Tuning the lattice parameter c of CoNiRuSi6 (P3m1) by pressure

We search for the pressure that brings the lattice parameter c of CoNiRuSi6 (P3m1) to 9.5243 Å ± 0.0040 Å, using PBE in VASP 6.6.1. Calculations are available only at 0, 1.5, 3 and 4.5 GPa.

Starting from 1.5 GPa gives 9.5709 Å. The search moves to 3 GPa, because the value is too high and pressure usually shortens the lattice parameters. The result there is 9.5456 Å. A linear estimate from the last two points gives about 4.3 GPa. The closest setting available, 4.5 GPa, gives 9.5224 Å. With the result this close to 9.5243 Å, within the tolerance, no further runs are needed. The search took three runs.